This section follows a search for the pressure that brings the mean nearest-neighbour distance of MnCuB8 (C2/m) to 1.7751 Å, with a tolerance of 0.0004 Å, based on PET-OMat-S runs in UPET 0.3.1. Runs are available at 0, 1.5, 3 and 6 GPa and at no other settings, which means the setting in question can only be one of these.

Starting at 0 GPa, the calculation gives 1.7840 Å.

It is known that pressure usually brings the atoms closer together. With the current value too high, this pointed the search toward 1.5 GPa, and the run there gave 1.7817 Å.

Drawing a straight line through the two most recent points puts the target at roughly 5.8 GPa, and the run at 6 GPa, the nearest available setting, yields 1.7751 Å.

This lies within the tolerance, so the search ends here after three runs.